To find a volume per atom of 21.48 Å³, within 0.30 Å³, among 17 crystals that contain rhodium, I ran PBEsol calculations in VASP 6.6.1 for one candidate after another. The mean atomic mass of each candidate is already known and is listed below.

| candidate | mean atomic mass (u) |
|---|---|
| V3Rh (Pm-3n) | 63.9 |
| LaSmCu2Rh2 (Imm2) | 103.7 |
| BaSrRhO4 (I4mm) | 56.0 |
| AgRh3 (Cu3Au type) | 104.2 |
| TaRh (P4/nmm) | 141.9 |
| RhTe (rock salt) | 115.3 |
| LaInRh2Sn (I4mm) | 115.7 |
| Rh2P (antifluorite) | 78.9 |
| Al6CoCu4Rh (P2/m) | 48.2 |
| RhSn (NiAs type) | 110.8 |
| Co2Rh3Ru7 (P-62m) | 94.5 |
| Al2RhIr (P4/mmm) | 87.3 |
| CoRh (Cmcm) | 80.9 |
| Co7Rh3 (P3m1) | 72.1 |
| Cu2Rh (I4/mmm) | 76.7 |
| ZnRh (CsCl type) | 84.1 |
| Co6Rh (Cmcm) | 65.2 |

Earlier results for crystals that contain rhodium show that those with a higher mean atomic mass mostly also have a larger volume per atom, and this is used to guide the choice of candidates. The first candidate is AgRh3, with a calculated volume per atom of 14.24 Å³. Since the result is below the target, I chose a crystal with a higher mean atomic mass, namely LaInRh2Sn (115.7 u), which gave 21.62 Å³. The result agrees with 21.48 Å³, which identifies this crystal as the one sought.